Using PBEsol in VASP 6.6.1, we searched for the pressure giving a lattice parameter a of 8.05 Å for KLaZrNbO6 (F-43m), to within 0.01 Å. Runs were possible only at 0, 2.5, 5 and 10 GPa.

At 2.5 GPa, the first result was 8.09 Å. Because pressure usually shortens the lattice parameters, and the value so far was too high, we moved to 10 GPa. It gave 7.99 Å. A linear estimate from the last two runs put the target near 5.5 GPa, so we ran at 5 GPa, the closest setting available. It gave 8.05 Å. This was within the tolerance, and the search ended after three runs.